Task: search 10 crystals with the Heusler structure for a maximum zone-centre phonon frequency without LO shift of 207.9 cm⁻¹ within 10.0 cm⁻¹, running optB88-vdW in VASP 6.6.1 for one candidate at a time.

Start from mean nearest-neighbour distance, known for each candidate from earlier calculations.

| candidate | mean nearest-neighbour distance (Å) |
|---|---|
| Ba2AuAs | 3.4473 |
| AlRu2Mo | 2.6486 |
| Al2CoNi | 2.4857 |
| TiNbMo2 | 2.7673 |
| LiRh2As | 2.5748 |
| Li2TiAl | 2.6759 |
| TiNbAl2 | 2.7765 |
| Sr2AuAs | 3.2942 |
| TaW2Mo | 2.7764 |
| Mg2AuAs | 2.9052 |

Use the trend found earlier for crystals with the Heusler structure: a larger mean nearest-neighbour distance mostly means a lower maximum zone-centre phonon frequency without LO shift.

1. The first candidate is Li2TiAl, with a maximum zone-centre phonon frequency without LO shift of 456.6 cm⁻¹.
2. Since the value is too high, Sr2AuAs follows, its mean nearest-neighbour distance being larger at 3.2942 Å. It yields 125.7 cm⁻¹.
3. To bring the value up, we choose a smaller mean nearest-neighbour distance. Mg2AuAs has 2.9052 Å and gives 211.4 cm⁻¹.

This crystal meets the tolerance and ends the search.